Search for a given longitudinal speed of sound in crystals of four elements

Aim: among 11 crystals of four elements, find one with a longitudinal speed of sound of 4.6 km/s, within 0.1 km/s. Candidates are calculated one by one with PET-OMat-S in UPET 0.3.1. The mean nearest-neighbour distance of every candidate is known from earlier calculations and listed below.

```
candidate,structure,mean nearest-neighbour distance (Å)
Hf2Ni8As3P,Amm2,2.361
CoWPb2O6,Fm-3m,2.146
NbMo2CN2,P-6m2,2.200
La2FeCoO6,Fm-3m,2.075
CoCuTeSe,R3m,2.521
AlInFe4B4,Cmmm,2.034
CoNiPtRu,Pmm2,2.555
SiGe3Sn3C,R3m,2.279
AlGa2TlP4,Pm,2.408
AlGa5Sb2As4,P1,2.520
CrW2MoC4,Cm,2.149
```

Since a larger mean nearest-neighbour distance has mostly meant a lower longitudinal speed of sound for crystals of four elements in earlier results, the next candidate is picked by its mean nearest-neighbour distance.

First candidate: Hf2Ni8As3P, with a longitudinal speed of sound of 5.2 km/s. This is too high. The next candidate should have a larger mean nearest-neighbour distance. AlGa2TlP4, at 2.408 Å, gives 5.2 km/s. To come down, the next choice is AlGa5Sb2As4, whose mean nearest-neighbour distance of 2.520 Å is larger. It gives 4.5 km/s. This is the crystal that was wanted, and the search ends.